For BN (P6_3/mmc), the biaxial strain in the (0001) plane is sought at which the band gap comes to 3.308 eV, within 0.020 eV. Each run is a calculation with LDA in CP2K. The set of settings at which calculations were possible is limited to -1.5, 0, +1.5 and +3 %.

Calculated at −1.5 %, the value is 3.529 eV.

A value that is too high at an extreme setting leaves only one direction open. Accordingly, +1.5 % was examined next, and it gave 3.297 eV. With this result inside the tolerance, the search is complete after two runs.